Which strain along the line at right angles to a shortest lattice vector under uniaxial stress gives Al4TeSe2S (single layer) a mean nearest-neighbour distance of 2.447 Å, within 0.001 Å? Runs with PBEsol in VASP 6.6.1 settle the question. Calculations are available only at the following settings: 0, +1, +2 and +4 %.

The run at 0 % comes first and gives 2.430 Å. The value so far is too low. Since stretching a crystal usually moves its atoms apart, the next run uses +2 %, which gives 2.439 Å. The last two runs, joined by a straight line, meet the target at about +3.8 %. The run at +4 %, the nearest available, gives 2.448 Å. The value falls inside the tolerance around the target, 2.447 Å, and the search ends.